The question here is which biaxial strain in the (100) plane brings the maximum zone-centre phonon frequency without LO shift of Si9Ge3N16 (P1) to 992.14 cm⁻¹ within 1.00 cm⁻¹, and we address it with PBE in the unnamed code. Because the runs could be performed only at -1.5, -1, -0.5 and 0 %, the search for the wanted value is restricted to these settings.

Starting at -0.5 %, the calculation returns 1000.59 cm⁻¹. Since the value is too high and one point gives no direction, we try 0 % next, which yields 992.74 cm⁻¹. The result falls within the tolerance, which ends the search after two runs.